Using PBEsol in VASP, we seek the share of Y replaced by Ti for which the lattice parameter a of YN (rock salt) comes to 4.3912 Å, allowing a tolerance of 0.0300 Å. Because the runs could be performed only at 0, 25, 50, 75 and 100 %, the search for the wanted value is restricted to these settings.

The first run, at 25 %, gives 4.7093 Å. The result lies above the target, and with only one run the direction is unknown, so a second run follows at 75 %, giving 4.3888 Å. At 75 %, the value of 4.3888 Å satisfies the target of 4.3912 Å, which completes the search in two runs.